From a pool of 14 crystals that contain gallium, one candidate at a time is calculated with AM05 in SIESTA, with the goal of finding a minimum direct gap of 1.126 eV to within 0.080 eV. The calculations employ structures relaxed in advance with PBEsol.

The table below lists the previously known mean atomic mass of each candidate.

| candidate | structure | mean atomic mass (u) |
|---|---|---|
| GaAlN2 | P3m1 | 31.2 |
| BaAlGaBr2O3 | P-62c | 55.2 |
| YScGaN3 | Imm2 | 40.9 |
| Ga2AsP | Cm | 61.3 |
| Y5GaN6 | P-6m2 | 49.9 |
| GaCuTeS | R3m | 73.2 |
| BaAlGaH2O3 | P-62c | 35.5 |
| ScAlGaInO6 | R3 | 35.2 |
| Al2GaAs2P | Cm | 50.8 |
| AlGaIn3P5 | Cm | 59.6 |
| Y2GaN3 | P3m1 | 48.3 |
| ZnGa2Se4 | Ama2 | 74.4 |
| Sc5GaN6 | P-6m2 | 31.5 |
| ScAl2GaN4 | R-3m | 28.1 |

For crystals that contain gallium, earlier data suggest that the minimum direct gap is mostly smaller where the mean atomic mass is higher, which is used to direct the search.

The initial calculation, for GaAlN2, returns a minimum direct gap of 2.885 eV. The result is above the target, so Ga2AsP, with a higher mean atomic mass of 61.3 u, is calculated next and gives 1.080 eV. This crystal therefore meets the criterion of 1.126 eV, and the search concludes after two runs.